# Selecting one of the crystals of space group P3m1 that contain germanium by its maximum zone-centre phonon frequency without LO shift

Among 12 crystals of space group P3m1 that contain germanium, we look for one with a maximum zone-centre phonon frequency without LO shift of 308 cm⁻¹ ± 20 cm⁻¹. Candidates are calculated one by one with PBEsol in the unnamed code. The mean atomic mass of each candidate is known in advance and given below.

```
candidate  mean atomic mass (u)
Si2GeC                     35.2
MgGeAsN                    46.5
GeC                        42.3
Si7Ge5                     46.6
Si7GeC8                    22.8
Si2Ge3Sn                   65.5
Ge3C                       57.5
SiGe2PbO8                  42.4
Ru2SiGe3                   74.7
Si2GeSn                    61.9
TaVGe                     101.5
Si3Ge9Sn4                  75.8
```

The choice follows a trend from earlier results for crystals of space group P3m1 that contain germanium: where the mean atomic mass is higher, the maximum zone-centre phonon frequency without LO shift is mostly lower.

The first candidate is Si2Ge3Sn, with a maximum zone-centre phonon frequency without LO shift of 389 cm⁻¹. The result lies above the target. A crystal with a higher mean atomic mass comes next, Ru2SiGe3 (74.7 u), and gives 312 cm⁻¹. This crystal is the match, and the search concludes.